## Selecting among crystals that contain lead by effective hole mass

Which of 11 crystals that contain lead reaches an effective hole mass of 1.11 mₑ, to within 0.03 mₑ? Candidates are calculated in turn with WC in GPAW 26.7.0. Values of the minimum direct gap, known from earlier calculations, are given for each candidate in the table below.

```
candidate,structure,minimum direct gap (eV)
NbRhPb,half-Heusler,1.01
Ti2SnPbO6,P4mm,2.11
PbCl2,rutile,2.99
SiPb6O8,F-43m,2.30
PbTiO3,cubic perovskite,1.56
HgPbTe2,P6_3mc,0.54
Ti2GePbO6,P4mm,2.47
Ba2TiPbO6,Fm-3m,1.70
MgPbTeSe,P3m1,1.34
Si5PbC6,P31m,2.48
CdPbSe2,P-4m2,1.01
```

The choice is guided by earlier results for crystals that contain lead: in these, a larger minimum direct gap mostly comes with a larger effective hole mass. The first candidate is Ti2SnPbO6, with an effective hole mass of 0.46 mₑ. A value that is too low calls for a larger minimum direct gap, so Si5PbC6, whose minimum direct gap is 2.48 eV, is calculated next, giving 0.64 mₑ. With the result below the target, the search moves to a larger minimum direct gap and takes PbCl2 (2.99 eV), which gives 1.13 mₑ. This is the crystal sought, and the search ends.